Identifying a crystal of suitable shear modulus among crystals that contain lead

The task is to identify which of 10 crystals that contain lead reaches a shear modulus of 74.1 GPa within 2.0 GPa. Calculations with SevenNet-l3i5 in SevenNet treat one candidate at a time.

For each candidate, the volume per atom is known from earlier calculations and is given below.

| candidate | structure | volume per atom (Å³) |
|---|---|---|
| Sr2ZrPbO6 | P4/mmm | 15.2 |
| MgPbSeS | P4/mmm | 24.6 |
| Sr2TiPbO6 | P4/mmm | 13.9 |
| Ba2SnPbO6 | P4/mmm | 15.6 |
| Th3Pb2 | P4/mbm | 32.1 |
| CdPbSe2 | R-3m | 26.6 |
| Sr2SnPbO6 | P4/mmm | 14.9 |
| CaPbF4 | R-3m | 16.0 |
| CdPbSb4O12 | P-31m | 14.4 |
| Lu2Pb2O7 | C2/m | 17.0 |

For crystals that contain lead, earlier results indicate that the volume per atom and the shear modulus mostly move in opposite directions: a larger volume per atom tends to accompany a smaller value of shear modulus. The choice of candidates follows this.

The first candidate is MgPbSeS, with a shear modulus of 29.7 GPa. To raise the value, the next candidate is Sr2TiPbO6, with a smaller volume per atom of 13.9 Å³. Its result is 74.4 GPa. This crystal matches the target 74.1 GPa, so the search stops here after two runs.